The aim is to find the biaxial strain in the (0001) plane at which Hf2CN4 (P-3m1) has a density of 8.236 g/cm³, to within 0.020 g/cm³. Runs are made with LDA in GPAW. The calculations are limited to 0, +1, +2 and +3 %, and no other settings are possible.

At 0 % the result is 8.540 g/cm³.

The value so far is too high. Since stretching a crystal usually lowers its density, the next setting should lie on the side that corrects this, so the next run uses +2 %. It gives 8.326 g/cm³.

From the last two results, a straight line meets the target at roughly +2.8 %. The run at +3 %, the closest available, gives 8.224 g/cm³.

The result falls within the tolerance. No further runs are needed.